**Finding the biaxial strain in the (10-10) plane that gives NaSnP (P6_3mc) a chosen minimum direct gap**

The aim here is to find the biaxial strain in the (10-10) plane that gives NaSnP (P6_3mc) a minimum direct gap of 1.303 eV, within 0.010 eV. All runs use G0W0@PBE, in VASP. The crystal structures had been relaxed with PBE before these calculations. The available runs are limited to 0, +1, +2 and +3 %.

The first setting is +1 %. It gives 1.444 eV. The result is too high, but one run cannot show which way to move. A second run at +3 % gives 1.305 eV. This is within the tolerance. The search ends here.